To find the biaxial strain in the (111) plane at which AlSb (zinc blende) has a density of 4.21 g/cm³ (within 0.01 g/cm³), I ran a series of PBEsol calculations with VASP 6.6.1. We can run the calculation at 0, +1, +2 and +3 % and at no other setting.

The search begins at +1 %, which gives 4.15 g/cm³.

The value so far is too low, and since stretching a crystal usually lowers its density, the next setting to try is 0 %, which gives 4.21 g/cm³. This is close enough to the target of 4.21 g/cm³, and the search ends after two runs.